We searched among 13 crystals that contain selenium for one with a mean nearest-neighbour distance of 2.362 Å, within 0.020 Å, calculating the mean nearest-neighbour distance with AM05 in VASP for one candidate at a time. Each candidate's mean atomic mass was known beforehand and is given in the table below.

<table>
<tr><th>candidate</th><th>structure</th><th>mean atomic mass (u)</th></tr>
<tr><td>Pb4TeSeS2</td><td>Cmmm</td><td>137</td></tr>
<tr><td>Sn2PbTe2Se</td><td>P3m1</td><td>130</td></tr>
<tr><td>Sn4TeSeS2</td><td>Cmmm</td><td>93</td></tr>
<tr><td>Ge3TeSeS</td><td>P3m1</td><td>76</td></tr>
<tr><td>InPbSe2</td><td>P4/mmm</td><td>120</td></tr>
<tr><td>Hg2SeS</td><td>P-4m2</td><td>128</td></tr>
<tr><td>Ge3SnSe4</td><td>C2/m</td><td>82</td></tr>
<tr><td>HgPb2Se3</td><td>P-3m1</td><td>142</td></tr>
<tr><td>LiGaSeS</td><td>I2_12_12_1</td><td>47</td></tr>
<tr><td>InCuGeSe4</td><td>I-4</td><td>81</td></tr>
<tr><td>YSe</td><td>rock salt</td><td>84</td></tr>
<tr><td>InAgSe2</td><td>P-4m2</td><td>95</td></tr>
<tr><td>Ge2SeS</td><td>P4/mmm</td><td>64</td></tr>
</table>

The choice of candidates was guided by earlier results for crystals that contain selenium, in which a higher mean atomic mass mostly goes together with a larger mean nearest-neighbour distance.

We began with Ge3TeSeS, for which the calculation yields 2.681 Å.

As the value lies above the target, the search continued with LiGaSeS, which has a lower mean atomic mass of 47 u and gives 2.361 Å.

The crystal thus meets the target of 2.362 Å within the tolerance and is the one the search was aimed at.